At which pressure does the change in volume per atom of Sb2TeS2 (I4/mmm) reach -4.36 %, within 0.30 %? Calculations with PBE+D3(BJ) in VASP 6.6.1 can answer this. Runs were possible at a fixed set of settings only. These were 1.5, 3, 4.5 and 6 GPa.

A first calculation at 6 GPa gives -8.08 %. With 4.5 GPa, the value is -6.42 %. This setting comes next because the first run, at one end of the range, gave a value that was too low. Only one side was left to try. A linear estimate puts the target at roughly 2.6 GPa. We try 3 GPa, the nearest setting, and get -4.54 %. That meets the target of -4.36 %, so the search is over.